We looked for a crystal among 13 crystals of three elements whose mean nearest-neighbour distance is 2.6598 Å, within 0.0300 Å, calculating one candidate at a time using HSE06 in VASP. For each candidate the mean atomic mass is already known. It is listed here.

```
candidate,mean atomic mass (u)
GeSiC2 (P3m1),31
Zn6Te5S (P31m),89
HfPb2Se4 (I4/mmm),130
RbKS (P4/nmm),52
Ba4SO3 (Cmce),79
GeSnS4 (I-4),53
CuBiO2 (R-3m),76
Mg3ZnSe4 (P-43m),57
HfGeO4 (I4_1/amd),53
Sc3GaN4 (Cmmm),33
LaAuS2 (Pnnm),100
AlBN2 (R3m),16
AlCuSe2 (I-42d),62
```

For crystals of three elements, previous calculations suggest a simple rule: where the mean atomic mass is higher, the mean nearest-neighbour distance is mostly larger. The next candidate is picked accordingly.

First in line is Zn6Te5S. Its mean nearest-neighbour distance is 2.5309 Å. That is too low, so a crystal with a higher mean atomic mass comes next: LaAuS2, with a mean atomic mass of 100 u. It gives 2.4638 Å. With LaAuS2 the value went the wrong way, contrary to the rule of thumb. Clearly the mean atomic mass does not decide everything, and the search goes on. Since the value is too low, the next candidate should have a higher mean atomic mass. That is HfPb2Se4, at 130 u, and it yields 2.6687 Å. This crystal meets the target of 2.6598 Å and is the one we wanted. The search took three runs.